For SiGeSn2O8 (Cmmm), the aim is a band gap of 3.44 eV, within 0.02 eV. The strain along [001] under uniaxial stress is varied, and each setting is calculated with G0W0@PBE in VASP. The crystal structures were relaxed beforehand with PBEsol. Runs can be carried out at -2.4, -1.2, 0, +1.2 and +2.4 %, and at no other setting.

At 0 %, the first calculation gives 3.21 eV.

The target lies above this value. A second run at +1.2 % is needed to see which way the value moves. It returns 3.09 eV.

A linear estimate based on the two most recent runs gives about −2.3 %. The nearest setting available is −2.4 %, and the result there is 3.43 eV.

With this value the target is reached within the tolerance. The search is complete.